**Finding a crystal with a given minimum direct gap among crystals of space group Pmm2**

The task is to find, among 13 crystals of space group Pmm2, a crystal with a minimum direct gap of 1.09 eV. The tolerance is 0.10 eV. The calculations use r2SCAN in VASP 6.6.1, one candidate at a time. The table below gives the mean nearest-neighbour distance for each candidate. These values come from earlier calculations.

| candidate | mean nearest-neighbour distance (Å) |
|---|---|
| LiHf2AlO6 | 1.9586 |
| CaMgAsBr | 2.6803 |
| HfTi2Pb3O9 | 2.0296 |
| ZrTiGe2O6 | 1.9474 |
| Ta2O5 | 1.9366 |
| CdPbTeSe | 2.8003 |
| Ba2HfTiO6 | 2.1432 |
| LiZr2AlO6 | 1.9723 |
| GaBAsP | 2.1482 |
| Al2InP3 | 2.3970 |
| AlInSbAs | 2.5896 |
| Al5Sb3Te3 | 2.6306 |
| LiTi2AlO6 | 1.7947 |

We use a rule from earlier results for crystals of space group Pmm2. In these crystals, the minimum direct gap mostly falls as the mean nearest-neighbour distance rises. So a larger mean nearest-neighbour distance points to a smaller minimum direct gap.

The search begins with HfTi2Pb3O9, which gives 2.62 eV. This is above the target. A larger mean nearest-neighbour distance should help. AlInSbAs has a mean nearest-neighbour distance of 2.5896 Å, and its result is 0.56 eV. A linear estimate from the last two results points to a mean nearest-neighbour distance of about 2.4455 Å. The closest remaining candidate is Al2InP3, with 2.3970 Å. Its result is 1.87 eV. The closest result of the search was 0.56 eV, found for AlInSbAs. By the guiding rule and the values obtained, the wanted mean nearest-neighbour distance lies between 2.3970 Å and 2.5896 Å. None of the untried candidates reaches that range. The search ends at this point.